At which pressure does ScTaO4 (P-4m2) attain an effective hole mass of 1.110 mₑ within 0.005 mₑ? I address this question with PBE in CP2K 2026.2. All structures were relaxed with PBEsol prior to the calculations reported here. For this question I was limited to 0, 2.5, 5, 7.5 and 10 GPa.

I begin at 5 GPa, where I find 1.131 mₑ. The value so far exceeds the target. To find the right direction, I make a second run at 0 GPa and find 1.190 mₑ.

Following a straight line through the last two runs, the target should lie near 6.8 GPa. The nearest available setting, 7.5 GPa, gives 1.107 mₑ. The result agrees with 1.110 mₑ within the tolerance, which concluded the search. In total I made three runs.

All calculations described above appear in the following table, in the order they were made.

| pressure (GPa) | hole mass (mₑ) |
|---|---|
| 5 | 1.131 |
| 0 | 1.190 |
| 7.5 | 1.107 |